## Selection among crystals that contain aluminium by band gap

Target: band gap = 0.49 eV ± 0.06 eV. Candidates: 11 crystals that contain aluminium. Method: PBE in GPAW 26.7.0, one candidate per run. The geometries were taken from a prior relaxation with r2SCAN. The mean atomic mass of each candidate, known beforehand, is given in the table.

| candidate | structure | mean atomic mass (u) |
|---|---|---|
| Al2AsP | Pm | 40.0 |
| ZrHf2Al | Pmm2 | 118.8 |
| AlGa2N3 | Imm2 | 34.7 |
| AlRhRuW | P4mm | 103.7 |
| Al3Ga2Sb4As | Cm | 78.2 |
| Al2GaBi3 | Imm2 | 125.1 |
| TiAl2Ru3 | P4/mmm | 67.5 |
| AlGaSbP | Pm | 62.4 |
| TiAl3 | Pmm2 | 32.2 |
| CaAl2C2 | P-3m1 | 23.6 |
| MgTiAl2O6 | P4/mmm | 22.2 |

The choice is guided by earlier results for crystals that contain aluminium, in which a higher mean atomic mass was mostly accompanied by a smaller band gap.

Calculation begins with TiAl3, which gives 0.00 eV. The result falls short of the target. The next candidate has a lower mean atomic mass: MgTiAl2O6 (22.2 u), giving 0.47 eV. This is the crystal sought. The search is complete after two runs.